### Finding the biaxial strain in the (0001) plane that gives SiC (P6_3mc) the wanted mean nearest-neighbour distance

This entry searches for the biaxial strain in the (0001) plane at which the mean nearest-neighbour distance of SiC (P6_3mc) is 1.891 Å, allowing 0.002 Å. WC calculations in GPAW supply the values. The setup allows runs at -1.2, 0, +1.2 and +2.4 %, with no settings in between or beyond these.

The first run, at 0 %, gives 1.887 Å. The value so far is too low. Since stretching a crystal usually moves its atoms apart, the next run moves to +1.2 %, which gives 1.897 Å. The target of 1.891 Å sits between the results for 0 % and +1.2 %, two neighbouring settings, and neither result is close enough. So the search stops here without a match. The closest run is 0 %, which gives 1.887 Å. A straight line between the two results would cross the target at about +0.5 %.